The question is which of 12 crystals that contain aluminium has a formation energy of -0.24 eV/atom, within 0.05 eV/atom. The formation energy is calculated for one candidate at a time with PET-OMAD-S+D3(BJ) in UPET. Earlier calculations provide the mean nearest-neighbour distance for all candidates. The table gives them.

\begin{tabular}{lrr}
\hline
candidate & structure & mean nearest-neighbour distance (Å) \\
\hline
Al2Ga2Te2SeS & P3m1 & 2.489 \\
Al2GaIn3Sb6 & Cm & 2.668 \\
Al2In2AsP3 & Amm2 & 2.411 \\
Al2InN3 & Cmc2\_1 & 1.921 \\
Sc5AlN6 & P-6m2 & 2.086 \\
Al2SbAs & P3m1 & 2.505 \\
Sc2AlInN4 & C2/m & 2.139 \\
CaAl2S4 & spinel & 2.454 \\
Al4Te2SeS & P3m1 & 2.499 \\
Al3GaP4 & P-43m & 2.344 \\
AlAgSeS & Cc & 2.329 \\
AlInAsP & Pm & 2.424 \\
\hline
\end{tabular}

Among crystals that contain aluminium, a larger mean nearest-neighbour distance mostly goes with a higher formation energy. This rule comes from earlier results. It is used to pick the next candidate.

1. For Al2GaIn3Sb6, the first candidate, the formation energy is 0.00 eV/atom.
2. The target is lower. Hence Al2SbAs is tried, whose mean nearest-neighbour distance is smaller at 2.505 Å. Its value is -0.16 eV/atom.
3. If the last two results are joined by a straight line, the target corresponds to a mean nearest-neighbour distance of roughly 2.423 Å. Among those not yet calculated, AlInAsP (2.424 Å) is nearest, and the result is -0.26 eV/atom.

This crystal meets the target of -0.24 eV/atom. The search ends here.